**Screening crystals of space group I-4m2 for a target minimum optical phonon frequency**

I want to find which of the 17 crystals of space group I-4m2 reaches a minimum optical phonon frequency of 87 cm⁻¹, within 5 cm⁻¹. To answer this I calculate one candidate at a time with PET-OMAD-S in UPET.

For each candidate, the bulk modulus is known from earlier calculations:

```
candidate   bulk modulus (GPa)
Ta3WSi4C8                  210
ScAl2N3                    175
In3P2N                      82
AlGa2In2N5                 161
MgHg2Te3                    36
GaIn2AsP2                   65
Hg3Te2S                     45
MgCd4SeS4                   57
TiNiRuSi2                  181
Al2InSbP2                   65
BaMgAgGe2                   54
Al2InSbN2                  104
Ga3SbAs2                    57
Ga2InSb2As                  49
InAg2IN2                   101
Zr2Al3Ga3                   97
Si7Sn3                      69
```

For crystals of space group I-4m2, earlier results link a higher bulk modulus to a higher minimum optical phonon frequency in most cases. That guided which candidate I took.

1. The first candidate is TiNiRuSi2, with a minimum optical phonon frequency of 131 cm⁻¹.
2. Above the target, so next comes Al2InSbN2, whose bulk modulus is lower at 104 GPa. It gives 90 cm⁻¹.

The result meets the target value 87 cm⁻¹, so this is the crystal I was looking for.